### Selection from crystals that contain chlorine by band gap

The question was which of 11 crystals that contain chlorine has a band gap of 6.0 eV, within 0.2 eV. The band gap was calculated with HSE06 in PySCF, for one candidate at a time. The crystal structures had been relaxed with r2SCAN before these calculations were made. Below, each candidate is given with its mean atomic mass, which was known in advance.

\begin{tabular}{lrr}
\hline
candidate & structure & mean atomic mass (u) \\
\hline
MgCl2 & Pnnm & 32 \\
CsClO3 & R3m & 43 \\
RbClO3 & R3m & 34 \\
LiCl & rock salt & 21 \\
LaCl3 & P6\_3/m & 61 \\
BiCl3 & P6\_3/m & 79 \\
CaCl2 & Pnnm & 37 \\
CuCl & zinc blende & 49 \\
RbCl & rock salt & 60 \\
K2PdCl4 & P4/mmm & 47 \\
SrCl2 & Pnnm & 53 \\
\hline
\end{tabular}

Earlier results for crystals that contain chlorine show that those with a higher mean atomic mass mostly have a smaller band gap, and this was used to guide the choice of candidates. First, CuCl was calculated, with a result of 1.7 eV. To bring the result up, LiCl was taken next, as its mean atomic mass of 21 u is lower. It gave 7.7 eV. From a straight line through the last two results, a mean atomic mass of about 29 u would be needed. MgCl2, with 32 u, is the closest of those left and gave 5.9 eV. The tolerance is met, so this is the crystal that was being looked for.